Finding the strain along [010] under uniaxial stress at which the minimum direct gap of Mg2Cd3Te4Se (Cm) is 1.069 eV, within 0.010 eV, took several PBE calculations in VASP 6.6.1, which I describe below. Runs are possible only at -1.5, 0, +1.5 and +3 %, so that is the set of settings to choose from.

To begin with I tried 0 %, which gave 1.094 eV. Since the result was too high and one point alone gives no direction, I added a run at -1.5 %, which came out at 1.039 eV. The search ended without a match. The target of 1.069 eV lies between the results for the neighbouring settings -1.5 % and 0 %, but neither comes within the tolerance. 0 % is the closer one, giving 1.094 eV. Interpolating linearly between the two, the target would be reached at about -0.7 %.